Among 12 crystals of three elements, I searched for one with a formation energy within 0.0500 eV/atom of -1.1539 eV/atom, calculating the candidates one at a time with r2SCAN in VASP 6.6.1. The table below lists the mean nearest-neighbour distance of each candidate, taken from earlier calculations.

| candidate | structure | mean nearest-neighbour distance (Å) |
|---|---|---|
| Nb4AlC3 | P6_3/mmc | 2.28 |
| AlAgGe | half-Heusler | 2.66 |
| GaAlN2 | Pmn2_1 | 1.91 |
| Ni3RuSi4 | Pm | 2.30 |
| Hf2Nb3N5 | R-3m | 2.21 |
| ZnSnAs2 | I-42d | 2.51 |
| Mn4Ga5Ni | P4/mmm | 2.61 |
| Al7BN8 | P3m1 | 1.79 |
| Sc4GaN5 | I4/m | 2.21 |
| GaAl3As4 | P-43m | 2.46 |
| AgInTe2 | P-42_1m | 2.88 |
| ZrPtGe | half-Heusler | 2.67 |

For crystals of three elements, earlier results indicate that a larger mean nearest-neighbour distance mostly goes with a higher formation energy, and I chose the candidates with this in mind.

A first run for AgInTe2 gives -0.2213 eV/atom.

Since the result is too high, the next candidate has a smaller mean nearest-neighbour distance. I chose GaAl3As4 (2.46 Å), which gives -0.5865 eV/atom.

The linear estimate from the last two results is a mean nearest-neighbour distance of about 1.81 Å. Among the remaining crystals, Al7BN8 with 1.79 Å is nearest, and its result is -1.5357 eV/atom.

That is too low, so I turned next to a crystal with a larger mean nearest-neighbour distance: GaAlN2, whose mean nearest-neighbour distance is 1.91 Å. It gives -1.1799 eV/atom.

This crystal is the one I was looking for.